Calculations with PBE in GPAW 26.7.0 with local orbitals were used to locate the biaxial strain in its plane at which the minimum direct gap of WMoO6 (single layer) came to 2.100 eV, within 0.020 eV. Only the settings -0.8, 0, +0.8 and +1.6 % were available for the calculations.

At 0 %, the initial run resulted in 1.985 eV. The result fell short of the target. Since one run could not indicate the direction, a further run followed at +0.8 %, which gave 2.105 eV. The result was accordingly accepted as matching the target of 2.100 eV, and the search was stopped. Interpolation between the runs indicated that exactly 2.100 eV would be reached at about +0.767 %.